## ScInN2 (R-3m): finding the strain along [0001] under uniaxial stress that gives a chosen minimum optical phonon frequency

The aim here is to find the strain along [0001] under uniaxial stress that gives ScInN2 (R-3m) a minimum optical phonon frequency of 123.64 cm⁻¹, within 1.00 cm⁻¹. I ran the calculations with r2SCAN in the unnamed plane-wave code. The settings are limited to -1.5, 0, +1.5 and +3 %, so any run has to use one of them.

I began with a run at 0 % and got 137.36 cm⁻¹.

The value is too high, and one run alone does not show the direction. A second run at -1.5 % gave 143.97 cm⁻¹.

Following a straight line through the last two runs leads to about +3.1 %. The nearest available setting, +3 %, gave 123.30 cm⁻¹.

Since this lies within the tolerance, no further runs were needed. The search took three runs in total.